At what biaxial strain in the (001) plane does Zn4Ni3Cu (I4/mmm) attain a density of states near the Fermi level of 0.42 states/eV per atom, to within 0.01 states/eV per atom? Calculations with PBEsol in CP2K 2026.2 are used to answer this. The geometries were taken from an earlier relaxation with r2SCAN. Within this study, a crystal can be evaluated at -0.8, 0, +0.8 and +1.6 % only.

Starting at 0 %, one obtains 0.39 states/eV per atom. This is below the target, and a single run does not show in which direction to move. A second run is therefore made at +1.6 %, giving 0.46 states/eV per atom. A linear estimate from the last two runs places the target near +0.69 %. The closest setting available is +0.8 %, which yields 0.42 states/eV per atom. This agrees with the target of 0.42 states/eV per atom within the tolerance, and the search ends after three runs.